Which of 15 crystals of space group P3m1 has a Fermi velocity of 3.4 ×10⁵ m/s, within 0.2 ×10⁵ m/s? We calculate the Fermi velocity one candidate at a time with PBE in VASP.

Previous calculations supply the mean nearest-neighbour distance for all candidates. We list them here.

| candidate | mean nearest-neighbour distance (Å) |
|---|---|
| CoCuSe2 | 2.33 |
| TaWGe | 2.67 |
| NiAuSnSb | 2.67 |
| MnZnPI | 2.56 |
| TaRuW | 2.74 |
| NiAuSnBi | 2.69 |
| AlFeAsN | 2.05 |
| ZrNbC | 2.24 |
| MnCdTeSe | 2.84 |
| YCuTeO | 2.25 |
| EuSiN2 | 1.89 |
| InAgTeO | 2.40 |
| TiSiSnC | 2.11 |
| TiVSnC | 2.14 |
| Mo2GeSn | 2.63 |

For crystals of space group P3m1, earlier results link a larger mean nearest-neighbour distance to a higher Fermi velocity in most cases, and we pick candidates accordingly. First comes YCuTeO, with a result of 2.8 ×10⁵ m/s. Since the value is too low, we try CoCuSe2, which has a larger mean nearest-neighbour distance (2.33 Å). It gives 3.4 ×10⁵ m/s. The search ends with CoCuSe2, which gives 3.4 ×10⁵ m/s.